For CdSe (zinc blende), the goal is a minimum direct gap of 1.89 eV, with a tolerance of 0.03 eV. The setting to vary is the thickness of a film with (110) faces, and each run is a PBEsol calculation in GPAW. The available runs cover 4.3, 6.5, 8.6 and 10.8 Å and nothing in between.

A first run at 6.5 Å returns 1.46 eV. The value is below the target. One point gives no direction, so we try 8.6 Å next and get 1.35 eV.

That was the wrong direction, so the next run is at 4.3 Å, on the other side. It gives 1.87 eV. The value meets the target of 1.89 eV within the tolerance. The search is complete after three runs.